For Hf2NiPtSi4 (Pm), the task is to tune the biaxial strain in the (001) plane until the strain normal to the plane is 1.8 % to within 0.2 %. The calculations were done with AM05 in VASP 6.6.1. Keep in mind that runs are only possible at -1.5, -0.75, +0.75 and +1.5 %, so the answer has to be one of those settings.

At -0.75 %, the first calculation comes out at 0.9 %. The current value is too low, and a crystal that is stretched in a plane usually gets thinner across it. That makes -1.5 % the sensible next step. It gave 1.8 %. That sits within the tolerance of the target, so no further runs are needed. Total: two runs.